Finding the biaxial strain in the (010) plane that gives GaIn4P5 (Cm) a chosen volume per atom

The aim here is to find the biaxial strain in the (010) plane at which the volume per atom of GaIn4P5 (Cm) reaches 22.818 Å³, to within 0.090 Å³. This was done with calculations using LDA in VASP. The calculations were limited to the settings -3, -1.5, 0, +1.5 and +3 %. Any answer therefore refers to one of these values rather than to a point in between.

The search began with a run at 0 %, giving 23.695 Å³. It is known that stretching a crystal usually gives it more volume. As the result up to this point was too high, this pointed towards -1.5 %, which gave 23.245 Å³.

A linear estimate from the last two runs puts the target at roughly -2.9 %, so the next run was at -3 %, the closest setting available. It gives 22.822 Å³. As this falls within the tolerance, no further runs were needed.